We look among 13 crystals of three elements for one whose longitudinal speed of sound equals 5.95 km/s to within 0.10 km/s. Each candidate in turn receives a PET-OMat-S calculation in UPET.

Previous calculations provide the mean nearest-neighbour distance of all candidates, and the following table summarizes them.

| candidate | structure | mean nearest-neighbour distance (Å) |
|---|---|---|
| TaVC2 | P4/mmm | 2.168 |
| Ni3Ag3Mo2 | Pm | 2.542 |
| Mn3Fe3Si2 | P-6m2 | 2.513 |
| InMo4Se8 | F-43m | 2.515 |
| FeNi5Pt2 | P4/mmm | 2.572 |
| Fe3Co2Pt3 | P-4m2 | 2.624 |
| Ga3Co2Ir | P4/mmm | 2.528 |
| La5Pb3Br | P6_3/mcm | 3.294 |
| BaSnO3 | cubic perovskite | 2.268 |
| YTi2N | P6_3/mmc | 2.367 |
| Ti2VC3 | Immm | 2.124 |
| Al3Co8Si5 | P1 | 2.314 |
| Ti3TaSi4 | Pmm2 | 2.659 |

The choice of the next candidate follows a trend seen in earlier results for crystals of three elements: a larger mean nearest-neighbour distance mostly comes with a lower longitudinal speed of sound.

The search starts with Ga3Co2Ir. Its longitudinal speed of sound is 4.94 km/s. Too low a value calls for a smaller mean nearest-neighbour distance. With 2.367 Å, YTi2N fits, and its calculation yields 5.09 km/s. The value lies below the target. We therefore choose BaSnO3, with a smaller mean nearest-neighbour distance of 2.268 Å, and obtain 6.03 km/s. The result meets the target of 5.95 km/s, so this crystal is the one sought.